Finding the biaxial strain in the (0001) plane that gives CaMg2As2 (P-3m1) a chosen volume per atom

The question: at which biaxial strain in the (0001) plane does the volume per atom of CaMg2As2 (P-3m1) reach 22.68 Å³, within 0.04 Å³? Calculations with PBEsol in VASP 6.6.1 answer it. Only the settings -0.8, 0, +0.8 and +1.6 % are open to us.

We begin at 0 %. The result is 22.95 Å³. So far the value is too high. We know that stretching a crystal usually gives it more volume. The search therefore moves to -0.8 %. The result is 22.69 Å³. This falls within the tolerance. No further runs are needed.